# Finding a target elastic constant C11 among crystals that contain oxygen

The task is to find which of 12 crystals that contain oxygen has an elastic constant C11 of 140.22 GPa, within 8.00 GPa. We calculate the elastic constant C11 one candidate at a time with MACE-MPA-0 in MACE 0.3.16. For each candidate, the formation energy is known from earlier calculations and appears in the following table.

| candidate | formation energy (eV/atom) |
|---|---|
| Ba2TaInO6 (P4/mmm) | −2.7613 |
| Mg2Ga3InO8 (R-3m) | −2.1991 |
| Zn3HgO4 (P3m1) | −1.2175 |
| TaPO5 (P4/nmm) | −2.7568 |
| Ba2LiReO6 (Fm-3m) | −2.4726 |
| Ba2ZrNbO6 (Fm-3m) | −3.1316 |
| Ba4NaBi3O (I4/mcm) | −1.2530 |
| Na5Au3O4 (I4/mmm) | −0.9707 |
| ScAu2BiO4 (P-3m1) | −1.5275 |
| HfGe2SnO6 (P4/m) | −1.8726 |
| MgPtO2 (R-3m) | −1.6153 |
| Y4Sb2O (I4/mmm) | −1.4902 |

Within crystals that contain oxygen, a higher formation energy mostly means a lower elastic constant C11, as earlier results show. This trend steers the selection.

First, TaPO5 yields 311.19 GPa. Too high. The next choice is Y4Sb2O, with a higher formation energy of −1.4902 eV/atom, and it returns 142.60 GPa. This crystal satisfies the target of 140.22 GPa within the tolerance, and the search closes after two runs.